## Biaxial strain in the (001) plane as a control on the density of WP (Pnma)

At which biaxial strain in the (001) plane does the density of WP (Pnma) reach 12.013 g/cm³, within 0.020 g/cm³? We answer this with PBE calculations in VASP 6.6.1. The choice of settings is limited to 0, +0.75, +1.5 and +2.25 %.

The search begins at 0 %, with a result of 12.126 g/cm³. It is known that stretching a crystal usually lowers its density. The value so far is too high, so the next run uses +0.75 %, with a result of 12.017 g/cm³. This falls within the tolerance. The search is complete after two runs.